Problem: find the biaxial strain in the (0001) plane for which the volume per atom of Nb2C (CdI2 type) equals 13.92 Å³ within a tolerance of 0.02 Å³. Calculations use PBEsol in the unnamed plane-wave code. Consider only -1, -0.5, 0, +0.5 and +1 %, since runs at any other setting are not possible here.

We begin at -1 % and obtain 13.62 Å³. With the value too low, the next setting is chosen on the side indicated by the fact that stretching a crystal usually gives it more volume. This is -0.5 %, and the result is 13.72 Å³.

Drawing a straight line through the last two results puts the target near +0.50 %. The closest setting available is +0.5 %. It gives 13.91 Å³. The value 13.91 Å³ at +0.5 % satisfies the condition. The search ends after three runs.